To find a crystal among 13 crystals that contain zinc with a transverse speed of sound of 2.512 km/s, within 0.060 km/s, the candidates were calculated one by one with PBEsol, using VASP 6.6.1.

Earlier calculations had provided the mean nearest-neighbour distance for every candidate. These values are given in the following table.

```json
[
  {"candidate": "Zn3TeSe2", "structure": "I-4m2", "mean nearest-neighbour distance (Å)": 2.4845},
  {"candidate": "Zn2GeSnAs4", "structure": "I-4", "mean nearest-neighbour distance (Å)": 2.4638},
  {"candidate": "ZnSiO3", "structure": "Imm2", "mean nearest-neighbour distance (Å)": 1.8321},
  {"candidate": "HfZn2O4", "structure": "spinel", "mean nearest-neighbour distance (Å)": 2.0026},
  {"candidate": "MgZnFeH6", "structure": "F-43m", "mean nearest-neighbour distance (Å)": 1.6916},
  {"candidate": "BaZnAsF", "structure": "P4/nmm", "mean nearest-neighbour distance (Å)": 2.5886},
  {"candidate": "Zn3HgTe2S2", "structure": "P3m1", "mean nearest-neighbour distance (Å)": 2.4291},
  {"candidate": "Zn3HgSe4", "structure": "P-43m", "mean nearest-neighbour distance (Å)": 2.4762},
  {"candidate": "HfZn3", "structure": "Cu3Au type", "mean nearest-neighbour distance (Å)": 2.8100},
  {"candidate": "ZnAlCo", "structure": "half-Heusler", "mean nearest-neighbour distance (Å)": 2.4130},
  {"candidate": "Zn3CdSe4", "structure": "Cm", "mean nearest-neighbour distance (Å)": 2.4662},
  {"candidate": "Mg2ZnC3N6", "structure": "C2/m", "mean nearest-neighbour distance (Å)": 1.4690},
  {"candidate": "ZnAlInSe4", "structure": "I-4", "mean nearest-neighbour distance (Å)": 2.4469}
]
```

Earlier results for crystals that contain zinc showed that those with a larger mean nearest-neighbour distance mostly had a lower transverse speed of sound, and this guided the choice of candidates.

The first candidate was MgZnFeH6, whose transverse speed of sound came out as 3.467 km/s.

This was too high, so a crystal with a larger mean nearest-neighbour distance was tried next: ZnAlCo, with a mean nearest-neighbour distance of 2.4130 Å. It gave 2.419 km/s.

As the result lay below the target, HfZn2O4 was taken next for its smaller mean nearest-neighbour distance of 2.0026 Å, and it gave 2.488 km/s.

This was the crystal that had been sought, and the search ended there.